Selecting from crystals that contain silicon by band gap

The target is a band gap of 1.54 eV, within 0.20 eV, among 16 crystals that contain silicon. Each candidate is calculated separately with HSE06@PBE in GPAW. Before these calculations, all structures had been relaxed with PBEsol. The candidates and their known mean atomic mass are as follows:

| candidate | mean atomic mass (u) |
|---|---|
| SiGeSn4N8 (Pm) | 49 |
| Cd4SiSnO8 (C2/m) | 52 |
| BaZrSi2O7 (Imma) | 36 |
| Si3CO8 (P3m1) | 19 |
| LaTaSiGeO8 (I-4m2) | 46 |
| Na2BeSiO4 (Pc) | 18 |
| Si5GeN8 (F-43m) | 23 |
| Zn3Si2GeN6 (C2/m) | 34 |
| SiGeO4 (P321) | 27 |
| Hf3Si2GeSn2O16 (Pmm2) | 48 |
| Si3GeC2 (C222_1) | 30 |
| SiSeS (I2_12_12_1) | 46 |
| Sr2Si (Pnma) | 68 |
| SiC2O6 (C2) | 16 |
| CsSi (I4_1/acd) | 80 |
| Zr3Si3N8 (Pm) | 34 |

For crystals that contain silicon, earlier results link a higher mean atomic mass to lower values of band gap in most cases, which guides the choice of candidate.

The first result, for SiC2O6, is 9.28 eV.

The value is too high, so CsSi is tried next for its higher mean atomic mass of 80 u. It gives 1.63 eV.

This crystal is the one looked for, found after two runs.